### Matching a wanted elastic constant C11 within a set of crystals of space group R-3m that contain fluorine

Among 11 crystals of space group R-3m that contain fluorine, a crystal with an elastic constant C11 of 26.04 GPa, within 3.00 GPa, is sought. The candidates are calculated individually with PBEsol in Quantum ESPRESSO. Previous calculations give the following formation energies for the candidates.

| candidate | formation energy (eV/atom) |
|---|---|
| NaInF4 | -2.614 |
| SrMgF4 | -3.609 |
| NaScF4 | -3.546 |
| Cs2ClF | -2.327 |
| BaCdF4 | -2.961 |
| BaHgF4 | -2.602 |
| NaYF4 | -3.673 |
| SrCdF4 | -3.048 |
| NaHF2 | -2.289 |
| CaPbF4 | -3.139 |
| LaAgF4 | -2.987 |

For crystals of space group R-3m that contain fluorine, previous results indicate that the elastic constant C11 is mostly lower where the formation energy is higher. The choice of candidates is guided accordingly.

The search starts with SrMgF4, and the result is 94.03 GPa.

Being too high, the last result points to a higher formation energy. NaInF4, with -2.614 eV/atom, is calculated next and gives 114.29 GPa.

Against expectation, NaInF4 gives a value further from the target. Formation energy evidently does not decide the outcome alone, and the search proceeds. Being too high, the last result points to a higher formation energy. Cs2ClF, with -2.327 eV/atom, is calculated next and gives 26.79 GPa.

With this result inside the tolerance, the crystal is identified and the search stops.